Searching among crystals of space group P-4m2 for a chosen volume per atom

The search covers 11 crystals of space group P-4m2. The target is a volume per atom of 10.1 Å³ with a tolerance of 0.6 Å³, and each candidate is calculated singly with PBEsol in VASP.

The table below lists the candidates together with their mean atomic mass, which is already known.

| candidate | mean atomic mass (u) |
|---|---|
| ZnSnAs2 | 83.5 |
| ScTaO4 | 48.3 |
| Mn3In2Co3 | 71.4 |
| In4Sb3N | 104.8 |
| MnAl2FeSn2 | 67.0 |
| Hf2Ni2GeSn | 111.0 |
| Cu7Ag2Pd3 | 81.7 |
| La2CuIrSb4 | 127.6 |
| AlPN2 | 21.5 |
| Ca3Hf3Cd2C2 | 90.5 |
| Li3MgIn4 | 63.1 |

The choice among candidates rests on a trend seen earlier for crystals of space group P-4m2. There, a larger volume per atom mostly accompanies a higher mean atomic mass.

1. The first candidate is Ca3Hf3Cd2C2. Its volume per atom comes out as 20.6 Å³.
2. This result is too high. A crystal with a lower mean atomic mass is taken next. This is ScTaO4, with a mean atomic mass of 48.3 u, and it gives 10.4 Å³.

This is the crystal that was looked for. No further candidate needs to be examined.